At which share of Se replaced by Te does CdSe (zinc blende) have a mean nearest-neighbour distance of 2.6814 Å? A deviation of up to 0.0090 Å is accepted. The search uses PBEsol calculations run in GPAW 26.7.0. No runs can be made at settings other than 0, 25, 50, 75 and 100 %.

The first run is made at 25 %. It gives 2.6596 Å.

This value is too low. One run does not show which way to go. A second run is therefore made at 50 %. It gives 2.6870 Å.

The target of 2.6814 Å is met within the tolerance. The search stops here.

Interpolating between the runs gives about 44.9 % for exactly 2.6814 Å.